### Finding the strain along [0001] under uniaxial stress that gives Nb2AlC (P6_3/mmc) the wanted mean nearest-neighbour distance

Which strain along [0001] under uniaxial stress gives Nb2AlC (P6_3/mmc) a mean nearest-neighbour distance of 2.3469 Å, within 0.0010 Å? Calculations with PBEsol in the unnamed plane-wave code settle this. We can run the calculations only at 0, +1.2, +2.4 and +3.6 %.

Our first run uses 0 % and returns 2.3405 Å. With the value too low, we turn to +2.4 %, because stretching a crystal usually moves its atoms apart. This run gives 2.3528 Å. A straight line through the last two points meets the target at roughly +1.2 %. At +1.2 %, the nearest setting, we get 2.3465 Å. This meets the target of 2.3469 Å within the tolerance, which ends the search after three runs.

The table below lists every run described above, in the order we made them.

```json
[
  {"strain (%)": 0, "mean nearest-neighbour distance (Å)": 2.3405},
  {"strain (%)": 2.4, "mean nearest-neighbour distance (Å)": 2.3528},
  {"strain (%)": 1.2, "mean nearest-neighbour distance (Å)": 2.3465}
]
```